Finding the strain along [100] under uniaxial stress that sets the minimum direct gap of Ta2O5 (Pmmn)

Which strain along [100] under uniaxial stress brings the minimum direct gap of Ta2O5 (Pmmn) to 3.28 eV? We accept results within 0.01 eV. Each run is done with GPAW at the r2SCAN level. The crystal structures were relaxed beforehand with PBEsol. The list of possible settings is fixed: -1, -0.5, 0, +0.5 and +1 %. Runs at other settings are not possible.

We start at 0 %. The result is 3.25 eV. We are below the target. With one point the direction is unclear, so the next run is at +0.5 %. It yields 3.23 eV. That step moved away from the target. Going the other way, we try −1 %. This gives 3.30 eV. From a linear estimate, the target lies at about −0.57 %. We pick −0.5 %, the nearest available setting, and get 3.27 eV. This matches 3.28 eV within the tolerance. No further runs are needed.